Search over pressure for a target heat capacity at 300 K of LiF (rock salt)

Calculations with PBE in Quantum ESPRESSO are used to find the pressure at which the heat capacity at 300 K of LiF (rock salt) comes to 21.76 J/(K·mol of atoms), within 0.20 J/(K·mol of atoms). Calculations can be carried out only at the following settings: 0, 5, 10, 15 and 20 GPa.

A first run was made at 5 GPa, giving 20.60 J/(K·mol of atoms).

As the value is too low and the direction could not yet be judged, a second run was carried out at 15 GPa. A value of 18.98 J/(K·mol of atoms) was obtained.

A linear estimate from the last two runs places the target near -2.2 GPa. The closest available setting is 0 GPa, where 21.85 J/(K·mol of atoms) was obtained.

The value is accepted, since it falls within the tolerance of the target. The search ends after three runs.